RbLaS2 (R-3m): finding the right biaxial strain in the (0001) plane for a target mean nearest-neighbour distance

So for RbLaS2 (R-3m), we're looking for the biaxial strain in the (0001) plane where the mean nearest-neighbour distance comes out at 3.04 Å, within 0.01 Å. The runs are WC, done in SIESTA 5.4.2. Runs are possible at -2, -1, 0, +1 and +2 %. That's the full list.

Start with 0 %. It comes out at 3.01 Å.

Right now we are too low. Here is the physics: stretching a crystal usually moves its atoms apart. That points to +2 %. The result is 3.04 Å.

Close enough to 3.04 Å. We can stop.